Here we search for the pressure at which the volume per atom of CuAgSn (I4mm) equals 16.043 Å³ to within 0.100 Å³, using PBE in SIESTA 5.4.2. The settings we can compute are limited to 0, 4, 8 and 16 GPa.

The first run, at 0 GPa, gives 18.198 Å³. The value so far is too high. Since pressure lowers the volume per atom, the next setting to try is 4 GPa, which gave 17.459 Å³. A straight line through the last two runs reaches the target at about 11.7 GPa. The nearest available setting is 8 GPa, which gives 16.894 Å³. Drawing a straight line through the last two results puts the target at about 14.0 GPa. We run at 16 GPa, the closest setting available, and get 15.996 Å³. The run at 16 GPa gives 15.996 Å³, which meets the target. The search took four runs.